At which share of Ga replaced by In does the lattice parameter b of Ga3AlAs4 (Pm) reach 4.22 Å, within 0.01 Å? Calculations with PBEsol in VASP 6.6.1 answer this. Settings other than 0, 16.7, 50, 83.3 and 100 % are not available.

At 16.7 %, the first result is 4.04 Å. Since the result is too low and the direction is not yet known, a second run at 50 % follows, giving 4.10 Å. The change went the right way but not far enough. At 100 %, further on, the result is 4.22 Å. This meets the target within the tolerance, and no further runs are needed.

The runs are given below in the sequence in which they were performed.

| share replaced (%) | b (Å) |
|---|---|
| 16.7 | 4.04 |
| 50 | 4.10 |
| 100 | 4.22 |